A crystal with an electron affinity of 5.268 eV, within 0.060 eV, is sought among 11 sheets that contain sulfur. One candidate at a time is calculated with PBEsol in GPAW. The structures were not relaxed with the method used here but with r2SCAN+D3(BJ).

For each candidate, the band gap has been calculated before. These values are summarised in the table that follows.

| candidate | form | band gap (eV) |
|---|---|---|
| MoS2 | single layer | 1.7 |
| Hf3SeS5 | 3 layers | 1.0 |
| Hf2SnS6 | single layer | 1.0 |
| HfS3 | single layer | 1.0 |
| HfS2 | single layer | 1.1 |
| Pt2SnSe4S2 | single layer | 1.7 |
| TiSn2S6 | 2 layers | 0.5 |
| InS | 2 layers | 1.3 |
| HfTiS4 | 2 layers | 0.3 |
| WMoSe3S | 2 layers | 1.1 |
| HfSeS | 5 layers | 0.5 |

Among sheets that contain sulfur, a larger band gap mostly goes with a smaller electron affinity. This is known from earlier results. We use it to choose the next candidate. The first calculation, for WMoSe3S, gives 3.767 eV. This result is too low, so the next candidate should have a smaller band gap. It is HfTiS4, with a band gap of 0.3 eV, and gives 5.780 eV. The value lies above the target. The next choice is HfSeS, with a larger band gap of 0.5 eV. It gives 5.243 eV. The crystal therefore meets the target. No further candidates were examined.